Goal: a minimum direct gap of 1.7 eV, within 0.1 eV, among 12 crystals that contain zinc. Method PBE, program unnamed, one crystal per run.

Formation energy for each candidate, from earlier calculations:

| candidate | structure | formation energy (eV/atom) |
|---|---|---|
| Na4Zn4AsP3 | P-43m | -0.27 |
| Mg2ZnGeO4 | R3m | -1.77 |
| CaZnO2 | P-6m2 | -2.01 |
| Sr3Nb2ZnO9 | P-3m1 | -2.71 |
| ZnSnO3 | R3c | -1.49 |
| ZrTiZn2O6 | C2/m | -2.43 |
| HfZnFe2O6 | R3 | -1.87 |
| ZnAlTlO4 | R3m | -1.64 |
| MgZn2Sn3O6 | P3m1 | -1.33 |
| Ti2ZnGeO6 | R3 | -2.24 |
| Zn2SeS | R3m | -0.75 |
| ZnGaTlO4 | R3m | -1.27 |

The choice of candidates relies on earlier results for crystals that contain zinc, in which a higher formation energy has mostly come with a smaller minimum direct gap. Mg2ZnGeO4 first. Result 2.1 eV. Above target. The next candidate, MgZn2Sn3O6, has a higher formation energy of -1.33 eV/atom and returns 0.8 eV. From the last two results, linearly, target at formation energy ≈ -1.63 eV/atom. ZnAlTlO4 comes closest with -1.64 eV/atom and gives 0.9 eV. End of search, no crystal found. Bounds on formation energy implied by the results and the guiding rule: -1.77 eV/atom to -1.64 eV/atom. No untried candidate lies inside these bounds. Closest: Mg2ZnGeO4 (2.1 eV).